Screening of crystals of space group Ama2 by density

A crystal with a density of 3.541 g/cm³, to within 0.300 g/cm³, is to be found among 11 crystals of space group Ama2. Each candidate is calculated in turn with r2SCAN in the unnamed plane-wave code. Known values of the mean atomic mass for the candidates are given in the following table.

```
candidate   mean atomic mass (u)
CdCu2SiSe4                 72.93
CdCu2SiO4                  41.45
Nb2VSn                     88.87
In2HgTe4                  134.38
TaMnZn                    100.42
Nb2VNi                     73.86
HfNbN2                     74.85
Hf3TaSiGe                 136.19
ZnSiP2                     38.85
Ti2NiSn                    68.28
CdCu2SiS4                  49.48
```

A trend known from earlier results for crystals of space group Ama2 was used: a higher mean atomic mass mostly goes with a higher density.

The calculation for the first candidate, TaMnZn, yields 12.119 g/cm³.

The last value lies above the target. Moving to a lower mean atomic mass, ZnSiP2 (38.85 u) is calculated, and 3.392 g/cm³ is obtained.

The target 3.541 g/cm³ is thereby met, so this crystal was taken as the one looked for.